## Finding a crystal with a set maximum zone-centre phonon frequency without LO shift among crystals of three elements

To find which of 13 crystals of three elements reaches a maximum zone-centre phonon frequency without LO shift of 177 cm⁻¹ within 40 cm⁻¹, we ran PET-OMAD-S calculations in UPET 0.3.1, one candidate at a time.

We used the known mean atomic mass of the candidates, listed here.

```
candidate          mean atomic mass (u)
MgPb2H6 (I4/mmm)                   49.4
TaMoN2 (P-3m1)                     76.2
Nb3MoSi8 (P2/m)                    49.9
Ga4In3N7 (R3m)                     51.5
AlB3As4 (P-43m)                    44.9
InAg6Si (P4/mmm)                   98.8
TiSi3C4 (Cm)                       22.5
Ta6SnPb (Pm-3)                    176.5
AlCuO2 (P6_3/mmc)                  30.6
HfW3O8 (P2/m)                      71.5
HfTi3Se8 (P-43m)                   79.5
CaPd2Si2 (I4/mmm)                  61.8
Y2InN3 (Immm)                      55.8
```

Among crystals of three elements, a higher mean atomic mass had mostly gone with a lower maximum zone-centre phonon frequency without LO shift in earlier results, and we chose candidates accordingly.

1. The first candidate was CaPd2Si2, and its maximum zone-centre phonon frequency without LO shift came out as 384 cm⁻¹.
2. The value was above the target. We moved to a higher mean atomic mass and took HfTi3Se8 (79.5 u), which gave 246 cm⁻¹.
3. Following a straight line through the last two points, we aimed for a mean atomic mass of about 88.3 u. The nearest remaining crystal, InAg6Si at 98.8 u, gave 193 cm⁻¹.

The result was within the tolerance, and the search ended with this crystal.